## Search over strain along [001] under uniaxial stress for a set birefringence in CdAl2O4 (spinel)

The aim is to find the strain along [001] under uniaxial stress at which the birefringence of CdAl2O4 (spinel) reaches -0.0092, to within 0.0010. Calculations with PBEsol in VASP are used for this. The choice of setting is confined to -1.6, -0.8, 0, +0.8 and +1.6 %.

The search starts at 0 %, which gives 0.0000.

The value is too high. With only one run the direction is unknown, so a second run follows at -1.6 %, giving -0.0091.

The result is close enough to the target, and no further runs are needed.